**Identifying a crystal among crystals that contain iron with a required volume per atom**

Among 13 crystals that contain iron, a crystal with a volume per atom of 9.825 Å³, within 0.400 Å³, is sought. The candidates are calculated individually with PBE in Quantum ESPRESSO.

For all candidates, the mean atomic mass is available in advance, as follows.

```
candidate    structure  mean atomic mass (u)
TaFePb2O6       P4/mmm                  74.7
FeCoMo4B4         P4/m                  54.2
FeNi2AsO6           R3                  34.4
Fe4N             Pm-3m                  47.5
CaFeSO          Cmc2_1                  36.0
Fe3CoNi5Pt3       Pmm2                  92.1
MnFe2Ni7Pt2       Pmmm                  80.6
Ti2FeMo           P2/m                  61.9
Fe2CoNi         I4/mmm                  57.3
Ga2FeTe4         P-42m                 100.8
TaFePb2O6        Fm-3m                  74.7
FeMoB2          I4_1md                  43.4
FeBi              Cmcm                 132.4
```

Among crystals that contain iron, a higher mean atomic mass has in earlier results mostly gone together with a larger volume per atom. The search makes use of this tendency.

The first result, for CaFeSO, is 16.855 Å³.

The value lies above the target. Moving to a lower mean atomic mass, the next choice is FeNi2AsO6 (mean atomic mass: 34.4 u), with the result 9.789 Å³.

This is the crystal that was sought, and the search ends here.